For MnNi2Sn (Heusler), we look for the share of Mn replaced by Mg that brings the density of states near the Fermi level to 0.538 states/eV per atom, allowing a tolerance of 0.007 states/eV per atom. Each run is a PBEsol calculation in FLEUR. We take the crystal structures as relaxed earlier with PBE. We are restricted here to a fixed set of settings, namely 0, 25, 50, 75 and 100 %.

The first run, at 25 %, gives 0.615 states/eV per atom. That lies above the target. To see which direction helps, we add a run at 0 %, and obtain 0.668 states/eV per atom. By a linear estimate through the last two runs, the target lies near 61 %. The run at 50 %, the nearest available setting, gives 0.589 states/eV per atom.

A straight line through the last two runs reaches the target at about 82 %. The nearest setting available is 75 %, which gives 0.568 states/eV per atom. We moved in the right direction but did not go far enough. The next run is at 100 %, further on, and gives 0.538 states/eV per atom. The result is within the tolerance of the target value, so no further runs are needed. In total the search took five runs.